Data on Mo4Se7S (P3m1): biaxial strain in the (0001) plane and the resulting in-plane stress

At which biaxial strain in the (0001) plane does the in-plane stress of Mo4Se7S (P3m1) come to 3.368 GPa, within 0.400 GPa? Calculations with PET-MAD-S 1.6+D3(BJ) in UPET 0.3.1 are used to answer this. Calculations are available only at the following settings: -2, -1, +1 and +2 %.

Starting at +1 %, the result is 1.846 GPa. The next run uses +2 % and gives 3.567 GPa. This choice follows from the value so far being too low, since more stretching needs more tensile stress. The result agrees with the target of 3.368 GPa within the tolerance, so the search stops here. An interpolation between the runs places exactly 3.368 GPa at about +1.88 %.